Among 11 crystals that contain lanthanum, the target is a formation energy of -2.5685 eV/atom to within 0.0900 eV/atom. Calculations use PBE in CP2K 2026.2 and treat one candidate at a time.

Earlier calculations give the volume per atom of each candidate, listed below.

| candidate | structure | volume per atom (Å³) |
|---|---|---|
| La2V2O9 | C2/m | 13.7 |
| LaIr3Si2 | P6/mmm | 17.1 |
| LaPtSi | I4_1md | 22.6 |
| LaZn2 | cubic Laves | 21.7 |
| RbLaTi2S6 | P4/mmm | 21.9 |
| LaGaO3 | R-3c | 12.3 |
| La2ZnO4 | Cmce | 14.6 |
| La2AlPtPb2 | Imm2 | 28.2 |
| LaIr2As2 | P4/nmm | 19.1 |
| LaYGa2O6 | R32 | 11.9 |
| LaLuTi2O6 | P4/mmm | 12.0 |

Earlier results for crystals that contain lanthanum show that those with a larger volume per atom mostly have a higher formation energy. This guides the choice of candidates. Candidate 1, LaLuTi2O6, yields -2.9728 eV/atom. Too low. Next is La2V2O9, whose volume per atom is larger at 13.7 Å³. Result: -2.4217 eV/atom. Linear estimate from the last two results: a volume per atom of about 13.2 Å³. Nearest remaining candidate: LaGaO3 (12.3 Å³). Result: -2.6043 eV/atom. This crystal fits the requirement within the tolerance, which completes the search after three runs.